The goal is to find which of 10 crystals of space group P3m1 that contain nitrogen has a Young's modulus of 154.4 GPa, within 6.0 GPa. The Young's modulus is calculated with MACE-MPA-0+D3(BJ) in MACE 0.3.16, one candidate at a time. The table below lists the formation energy of each candidate. These values come from earlier calculations.

| candidate | formation energy (eV/atom) |
|---|---|
| Ga2BiN3 | −0.142 |
| GaIn5N6 | −0.110 |
| MgGeN2 | −0.551 |
| Ga6As5N | −0.213 |
| Al2GaIn3N6 | −0.548 |
| AlGa2N3 | −0.938 |
| Al2PN | −0.812 |
| YScInN3 | −1.249 |
| ScInN2 | −0.904 |
| Al4GaInN6 | −1.097 |

Among crystals of space group P3m1 that contain nitrogen, a higher formation energy mostly goes with a lower Young's modulus. This is known from earlier results. It helps us choose the next candidate. For the first run, I chose YScInN3. Its calculated Young's modulus is 264.4 GPa. The last result is above the target. So I looked for a higher formation energy. MgGeN2 has a formation energy of −0.551 eV/atom and gives 172.7 GPa. The last two results define a straight line. On this line, the target lies at a formation energy of about −0.412 eV/atom. The next candidate is Al2GaIn3N6, with −0.548 eV/atom. It gives 156.3 GPa. The result lies within the tolerance. This crystal is the answer, found after three runs.